Finding the biaxial strain in the (001) plane for a target density in YAlGa2N4 (Pm)

Calculations with LDA in VASP are used to find a suitable biaxial strain in the (001) plane for YAlGa2N4 (Pm). The target is a density of 5.297 g/cm³. The tolerance is 0.007 g/cm³. Only the settings -2.4, -1.6, -0.8 and 0 % are available for runs.

At −1.6 %, the first run gives 5.346 g/cm³. The current value is too high. It is known that stretching a crystal usually lowers its density. The search therefore moves to 0 %, which gives 5.251 g/cm³. The linear estimate through the two latest points is −0.77 %. Rounded to an available setting, this is −0.8 %. The calculation there gives 5.298 g/cm³. This meets the tolerance. The workflow ends the search.

The table below lists all runs described above, in the order in which they were made.

| strain (%) | density (g/cm³) |
|---|---|
| −1.6 | 5.346 |
| 0 | 5.251 |
| −0.8 | 5.298 |